Calculations with r2SCAN+rVV10 in VASP are used to find the biaxial strain in the (0001) plane that brings the Fermi velocity of Cr2SbTe (P-6m2) to 4.702 ×10⁵ m/s within 0.020 ×10⁵ m/s. Only the following settings can be evaluated: -2.4, -1.2, 0, +1.2 and +2.4 %.

At 0 %, the initial run gives 4.560 ×10⁵ m/s. The result lies below the target. To establish the direction, a second run is carried out at -1.2 %, which yields 4.438 ×10⁵ m/s. Using a linear estimate from the last two runs, the target lies at about +1.4 %. The nearest available setting, +1.2 %, gives 4.654 ×10⁵ m/s. The change was in the correct direction but insufficient, so the search continues further to +2.4 %, where the value is 4.710 ×10⁵ m/s. This is within the tolerance of the target, and the search ends.